Finding the biaxial strain in the (001) plane that gives MnFe2Co2 (Fmmm) the wanted volume per atom

For MnFe2Co2 (Fmmm), I'm looking for the biaxial strain in the (001) plane that gives a volume per atom of 11.077 Å³ ± 0.020 Å³, using PBE in VASP. The settings we could run are -3, -2, -1 and 0 %. Nothing in between was computed.

Starting point 0 %, result 11.213 Å³.

The value so far is too high. Since stretching a crystal usually gives it more volume, the next run goes to -1 %, which gives 11.068 Å³.

This one is inside the tolerance, and the search ends with two runs.